Which biaxial strain in the (001) plane gives Al3GaO6 (Pm) a mean nearest-neighbour distance of 1.8946 Å, within 0.0010 Å? Runs with PET-OMAD-S in UPET 0.3.1 settle it. No setting other than 0, +0.8, +1.6 and +2.4 % can be run.

The first run, at 0 %, gives 1.8795 Å.
The current result is too low. Because stretching a crystal usually moves its atoms apart, the step goes to +1.6 %. It gives 1.8944 Å.
The result is close enough to 1.8946 Å, and the search ends here.